Target: a band gap of 1.802 eV for SrCaTi2O6 (Cmmm), within 0.006 eV. The biaxial strain in the (001) plane is varied. Runs use PBE in VASP. Runs are available only at -2, -1, 0, +1 and +2 %.

The first run is at 0 %. It gives 1.842 eV.
This is above the target. To find the direction, a second run is made at -2 %. It gives 1.902 eV.
By a straight line through the last two results, the target lies near +1.3 %. So the next run is at +1 %. It gives 1.806 eV.
That is close enough to 1.802 eV. Search done after three runs.